Finding the strain along [010] under uniaxial stress that gives TaGa (Cmmm) the wanted minimum optical phonon frequency

The question was which strain along [010] under uniaxial stress brings the minimum optical phonon frequency of TaGa (Cmmm) to 55 cm⁻¹, give or take 1 cm⁻¹. I answered it with MACE-MPA-0 runs in MACE. We can only run it at -3, -1.5, 0, +1.5 and +3 %.

The first run, at 0 %, gave 61 cm⁻¹. That was above the target, and one run can't show the direction. A second run at -1.5 % gave 68 cm⁻¹. A straight line through the last two runs reaches the target at about +1.3 %. The nearest available setting is +1.5 %. It gave 54 cm⁻¹. This lies within the tolerance of the target. The search took three runs.

Below is each run I described, in the same order.

```
strain (%)  min. optical phonon at Γ (cm⁻¹)
0                                        61
-1.5                                     68
1.5                                      54
```